# Tuning the volume per atom of LiO (P6_3/mmc) by pressure

At which pressure does the volume per atom of LiO (P6_3/mmc) reach 8.11 Å³, within 0.03 Å³? We answered this with calculations using PBE in VASP. The available runs are restricted to 0, 1.5, 3, 4.5 and 6 GPa, and intermediate settings were not computed.

We started at 4.5 GPa, which gives 7.84 Å³.

So far the result is too low. Because pressure lowers the volume per atom, the search continued with 3 GPa and obtained 7.98 Å³.

By a linear estimate from the last two results the target lies near 1.6 GPa, so the next run was at 1.5 GPa, the closest available, giving 8.12 Å³.

That is close enough to the target, 8.11 Å³, and the search stops here after three runs.